At what pressure does the minimum optical phonon frequency of NbAlRu2 (Heusler) equal 226 cm⁻¹ to within 1 cm⁻¹? This is determined by PBEsol calculations in VASP 6.6.1. Only the settings 0, 3, 6, 9 and 12 GPa can be computed.

The first run, at 0 GPa, gives 203 cm⁻¹.

With 3 GPa, the next run gives 209 cm⁻¹. This setting was chosen because the first run, made at the outermost available setting, gave a value below the target, which leaves settings on one side only.

A straight line through the last two runs reaches the target at about 11.5 GPa. The nearest available setting is 12 GPa, which gives 226 cm⁻¹.

The deviation from 226 cm⁻¹ is within the tolerance. The search is complete after three runs.

A complete record of the runs, in the order carried out, is given below.

```
pressure (GPa)  min. optical phonon at Γ (cm⁻¹)
0                                           203
3                                           209
12                                          226
```